### The biaxial strain in the (001) plane that gives ZnSn3O4 (Pmm2) a chosen minimum direct gap

Runs with LDA in GPAW 26.7.0 determine the biaxial strain in the (001) plane at which ZnSn3O4 (Pmm2) has a minimum direct gap of 1.788 eV, within 0.006 eV. The crystal structures come from an earlier relaxation with a different method, PBE+D3(BJ). Runs are possible at 0, +1, +2 and +3 % only.

A first run at 0 % returns 1.700 eV. The opening run takes the outermost setting and falls short of the target. No setting lies further out, so the next candidate is +1 %. It gives 1.761 eV. The value moved toward the target without reaching it. A run further on, at +2 %, gives 1.784 eV. This result is close enough to 1.788 eV, and the search ends after three runs.

The table below lists every run described above, in the order of execution.

```
strain (%)	minimum direct gap (eV)
0	1.700
1	1.761
2	1.784
```